Of 12 aluminium-doped crystals, the aim was to identify one with a maximum gap near the Fermi level of 0.64 eV, to within 0.10 eV. The maximum gap near the Fermi level was obtained with PBEsol in the unnamed plane-wave code, candidate by candidate.

The table below lists the distance to the site's neighbours of the candidates, as obtained in earlier calculations.

| candidate | crystal structure | defect | mean distance to neighbours (Å) |
|---|---|---|---|
| In2S3 | R-3c | Al-doped, cell of 30 atoms | 2.456 |
| MnNiHO3 | Cmc2_1 | Al-doped, cell of 24 atoms | 1.871 |
| GaIn3P4 | Amm2 | Al-doped, cell of 32 atoms | 2.413 |
| BaNi2As2O8 | R-3 | Al-doped, cell of 52 atoms | 1.913 |
| Zr3Ti2Pb5O15 | Cm | Al-doped, cell of 25 atoms | 1.851 |
| Si3CO8 | C2 | Al-doped, cell of 48 atoms | 1.747 |
| In2Ag3BiO6 | C2/m | Al-doped, cell of 36 atoms | 1.964 |
| YGaO3 | Pnma | Al-doped, cell of 40 atoms | 1.931 |
| Si9Ge | R3m | Al-doped, cell of 40 atoms | 2.425 |
| Y2ZnNiO6 | R-3 | Al-doped, cell of 40 atoms | 1.910 |
| Si5GeN8 | I-4 | Al-doped, cell of 56 atoms | 1.876 |
| ZnGa2S4 | – | Al-doped, sheet, cell of 28 atoms | 2.421 |

In selecting candidates, I relied on the trend found earlier for aluminium-doped crystals: those with a larger distance to the site's neighbours mostly showed a smaller maximum gap near the Fermi level.

1. The first candidate was Al-doped ZnGa2S4, whose maximum gap near the Fermi level came out as 1.34 eV.
2. To bring the value down, the search moved to a larger distance to the site's neighbours: Al-doped In2S3, with 2.456 Å, gave 0.59 eV.

This was the crystal that had been sought, and the search ended there.